Sought is a crystal among 11 crystals of four elements whose volume per atom lies within 0.60 Å³ of 23.40 Å³. Calculations use PBEsol in VASP, one candidate after another.

Each candidate's mean atomic mass is listed here:

```
candidate	structure	mean atomic mass (u)
Mg5TeSeS3	R3m	42.43
Ba2TaAsO6	P4/mmm	62.65
Ba3SrZr2O8	Amm2	57.86
MgSc2SnO6	P-6m2	32.89
In6Sb2AsP3	Pm	91.69
TaVRu2O8	Cmm2	46.84
ZrHfTi2O8	P422	41.12
SrGa2Ge2O8	P-3	38.49
AlIn4As3P2	Cm	77.30
MnGaSe2Br	P2/m	72.50
CdHg2TeSe2	Imm2	133.19
```

Guide for the choice: in earlier results for crystals of four elements, the volume per atom is mostly larger where the mean atomic mass is higher.

Starting with SrGa2Ge2O8, the result is 15.19 Å³. To bring the value up, MnGaSe2Br is taken next, since its mean atomic mass is higher (72.50 u). The result is 23.61 Å³. Match found. The search is complete after two runs.